For PtPb4 (P4/nbm), the pressure is varied until the calculated volume per atom equals 24.777 Å³ within 0.090 Å³. All runs use PBEsol in VASP 6.6.1. Calculations are available only at the following settings: 0, 1.5, 3, 4.5 and 6 GPa.

A first calculation at 4.5 GPa yields 25.009 Å³.

The value so far is too high. Since pressure lowers the volume per atom, the next run uses 6 GPa, which gives 24.583 Å³.

The target of 24.777 Å³ lies between the results for the neighbouring settings 4.5 GPa and 6 GPa, but neither result is within the tolerance. The closest is 6 GPa, with 24.583 Å³. A straight line between the two results reaches the target at about 5.3 GPa.